## Search for a target minimum direct gap among crystals that contain gallium

Calculations with MS2 in GPAW, carried out for one candidate at a time, are used to find which of 12 crystals that contain gallium has a minimum direct gap of 0.4 eV within 0.1 eV. A relaxation with PBE preceded these calculations and supplied the crystal structures. The following table gives the known mean atomic mass of every candidate.

```
candidate   structure  mean atomic mass (u)
ZnGa2O4        spinel                  38.4
AlGaBN3          P3m1                  24.9
GaAlN2         P4/mmm                  31.2
GaCuAsCl   I2_12_12_1                  60.9
GaCuTe2         I-42d                  97.1
GaAlSb2        Pmc2_1                  85.1
AlGa2P3            R3                  43.2
LiGaTe2         I-42d                  83.0
AlGaBP3          P3m1                  33.4
AlGa5As5P          Pm                  65.1
Ga2AsP             C2                  61.3
GaPO4             I-4                  27.4
```

Earlier calculations on crystals that contain gallium indicate that mean atomic mass and minimum direct gap mostly move in opposite directions: a higher mean atomic mass usually accompanies a smaller minimum direct gap. The candidates are chosen accordingly. Calculated first, AlGa5As5P has a minimum direct gap of 1.0 eV. Since the result is too high, GaAlSb2 is chosen next for its higher mean atomic mass (85.1 u). Its calculation yields 0.7 eV. The value lies above the target. The search therefore moves to GaCuTe2, with a higher mean atomic mass of 97.1 u, and obtains 0.4 eV. The result matches the target of 0.4 eV within the tolerance, so this is the crystal that was looked for.